Finding the share of Mg replaced by Zn that gives MgO (rock salt) a wanted mean nearest-neighbour distance

Using revPBE in Quantum ESPRESSO, the mean nearest-neighbour distance of MgO (rock salt) is calculated at several values of the share of Mg replaced by Zn until it comes to 2.1723 Å, within 0.0020 Å. The calculations are limited to 0, 25, 50, 75 and 100 %, and no other settings are possible.

We start at 0 % and obtain 2.1430 Å. Next run: 50 %, which gives 2.1594 Å. It was chosen because the first run used a setting at one end of the range and gave too low a value, so all remaining candidates lie on one side. From the last two results, a straight line meets the target at roughly 89 %. The run at 100 %, the closest available, gives 2.1795 Å. Drawing a straight line through the last two points puts the target near 82 %. We run at 75 %, the closest setting, and get 2.1717 Å. Since this lies within the tolerance, the setting is accepted and the search ends.